At which biaxial strain in the (0001) plane does the minimum direct gap of Tl3Br2Cl (P-6m2) reach 2.04 eV, within 0.01 eV? Calculations with PBEsol in Quantum ESPRESSO 7.5 can answer this. Before these calculations, the structures had been relaxed with PBE. Runs were possible at a fixed set of settings only. These were -2.4, -1.2, 0, +1.2 and +2.4 %.

The search begins at +2.4 %, with a result of 1.96 eV. A value that is too low at an end of the range leaves just one direction to go. So the search moves to +1.2 %. This run gives 1.99 eV. A straight line through the last two runs hits the target at about −0.8 %. The nearest available setting is −1.2 %. It gives 2.04 eV. The target is reached, and the search ends after three runs.